### Screening crystals of space group Pmm2 that contain nitrogen by Fermi velocity

The search asks which of 8 crystals of space group Pmm2 that contain nitrogen has a Fermi velocity of 5.0 ×10⁵ m/s, within 0.1 ×10⁵ m/s. The Fermi velocity is calculated with PBE in FLEUR, one candidate at a time. The known mean atomic masses of the candidates are given in the table that follows.

```
candidate  mean atomic mass (u)
TaWN2                        98
AlGaAsN                      46
Hf2SN                       101
WMoN2                        77
Hf2SeN                      112
GaSbAsN                      70
AlGaSbN                      58
Hf2TeN                      125
```

Earlier results for crystals of space group Pmm2 that contain nitrogen show that those with a higher mean atomic mass mostly have a lower Fermi velocity, and this guided the choice of candidates.

The search starts with Hf2SeN, whose Fermi velocity comes out at 3.6 ×10⁵ m/s. Being below the target, this calls for a lower mean atomic mass. The next candidate is therefore WMoN2, whose mean atomic mass of 77 u leads to 5.3 ×10⁵ m/s. To bring the value down, the search turns to TaWN2, which has a higher mean atomic mass of 98 u. Its result is 5.0 ×10⁵ m/s. This crystal is the one that was looked for, and the search stopped here.